# Volume per atom of WMoSi4 (C2/m) as a function of biaxial strain in the (001) plane

PBEsol calculations in CP2K locate the biaxial strain in the (001) plane that gives WMoSi4 (C2/m) a volume per atom of 13.62 Å³, within 0.04 Å³. The available runs cover -2, -1, 0, +1 and +2 % and no settings in between.

The first run, at 0 %, gives 13.43 Å³. The current result is too low, and stretching a crystal usually gives it more volume. The search therefore tries +2 % next and obtains 13.84 Å³. From the last two runs, a linear estimate gives about +0.9 %. The closest setting is +1 %, and it gives 13.63 Å³. This lies within the tolerance around the target of 13.62 Å³, so the search stops after three runs.

For reference, the table lists each run described above in order of execution.

| strain (%) | volume per atom (Å³) |
|---|---|
| 0 | 13.43 |
| 2 | 13.84 |
| 1 | 13.63 |